I want to find the strain along [100] under uniaxial stress at which Si4GeSnN8 (Pm) has a transverse strain of −0.123 %, to within 0.020 %. The runs use PBEsol in VASP. Runs are possible only at the following settings: -1, -0.5, +0.5 and +1 %.

First run: at −1 %, the value is 0.240 %. The value so far is too high. Since a crystal that is stretched in one direction usually shrinks across it, the next run moves to +0.5 %, which gives −0.125 %. The result is within the tolerance, so no further runs are needed. The search took two runs in total.